Which biaxial strain in the (010) plane brings the mean nearest-neighbour distance of NiCu2Ag3Sn2 (Amm2) to 2.681 Å? We accept anything within 0.001 Å. To find out, we run PBEsol in GPAW. The catch is that runs exist for -2.25, -1.5, -0.75 and 0 % and for nothing in between.

First try: 0 %. That gives 2.698 Å. The value came out too high. What we know is that stretching a crystal usually moves its atoms apart. So -0.75 % is the sensible next step. It gives 2.692 Å.

Draw a straight line through the last two runs. It hits the target at about -2.13 %. The nearest setting we can use is -2.25 %, and it gives 2.681 Å. This is close enough to 2.681 Å. We are done, after three runs.